### Selecting from crystals of space group R-3m that contain tungsten by formation energy

The question is which of 10 crystals of space group R-3m that contain tungsten has a formation energy of 0.123 eV/atom, within 0.030 eV/atom. The formation energy is calculated for one candidate at a time with LDA in VASP. From earlier calculations, the volumes per atom of the candidates are as follows.

| candidate | volume per atom (Å³) |
|---|---|
| CoW | 12.81 |
| TiWC2 | 9.88 |
| HfWC2 | 10.92 |
| W3N2 | 11.09 |
| ZrWC2 | 11.15 |
| TaWC2 | 10.48 |
| MnW3 | 14.40 |
| TaWN | 12.35 |
| FeW3 | 14.41 |
| W2N | 11.81 |

In earlier results for crystals of space group R-3m that contain tungsten, the formation energy is mostly higher where the volume per atom is larger. This is used to choose the next candidate. For ZrWC2, the first candidate, the formation energy comes out as -0.497 eV/atom. With the result too low, MnW3 is chosen for its larger volume per atom of 14.40 Å³. It yields 0.132 eV/atom. With 0.132 eV/atom, MnW3 meets the target of 0.123 eV/atom, after two runs.